The question was at which biaxial strain in the (001) plane the Fermi velocity of NbC (rock salt) reaches 7.92 ×10⁵ m/s, within 0.01 ×10⁵ m/s. We answered it with PBE calculations in VASP. Only the settings 0, +0.75, +1.5 and +2.25 % were available for the runs.

The first run, at 0 %, gave 8.02 ×10⁵ m/s. After the first run at the end of the range gave too high a value, the only settings left were on one side of it. We ran +1.5 % next. The result was 7.82 ×10⁵ m/s.

From a linear estimate through the last two runs, the target lay at about +0.75 %. We ran the nearest available setting, +0.75 %, and got 7.92 ×10⁵ m/s. That result met the target of 7.92 ×10⁵ m/s, and no further runs were made.